Which of 12 tungsten-doped crystals has a gap between filled and empty levels of 1.24 eV, within 0.10 eV? Candidates are calculated one after another with r2SCAN, run in the unnamed code.

Values of distance to the site's neighbours from earlier calculations are given for each candidate in the table below.

\begin{tabular}{lrrr}
\hline
candidate & crystal structure & defect & mean distance to neighbours (Å) \\
\hline
InCuSe2 & I-42d & W-doped, cell of 40 atoms & 2.44 \\
ScV2AgO7 & C2 & W-doped, cell of 33 atoms & 1.80 \\
HfSiO4 & I4\_1/amd & W-doped, cell of 48 atoms & 1.87 \\
Nb2Cu3O8 & P-1 & W-doped, cell of 26 atoms & 1.95 \\
MgMoO4 & C2/m & W-doped, cell of 24 atoms & 1.78 \\
Nb6AsP5 & C2 & W-doped, cell of 60 atoms & 2.52 \\
ZnS & wurtzite & W-doped, cell of 36 atoms & 2.34 \\
TaNbAl2O8 & Pnc2 & W-doped, cell of 48 atoms & 1.98 \\
Sr2TiO4 & I4/mmm & W-doped, cell of 63 atoms & 1.94 \\
KNbO3 & Amm2 & W-doped, cell of 30 atoms & 1.94 \\
Sr2ZnMoO6 & I4/m & W-doped, cell of 40 atoms & 1.92 \\
InAs & zinc blende & W-doped, cell of 32 atoms & 2.45 \\
\hline
\end{tabular}

Among tungsten-doped crystals, a larger distance to the site's neighbours has mostly gone with a smaller gap between filled and empty levels in earlier results. The choice is guided by this.

1. W-doped KNbO3 is calculated first. Its gap between filled and empty levels comes out as 0.00 eV.
2. Below target, so the next candidate has a smaller distance to the site's neighbours: W-doped MgMoO4 at 1.78 Å, giving 4.16 eV.
3. Linear estimate: a distance to the site's neighbours of about 1.89 Å. Nearest remaining candidate: W-doped HfSiO4, at 1.87 Å. Result: 1.27 eV.

This crystal is the one sought, and the search ends.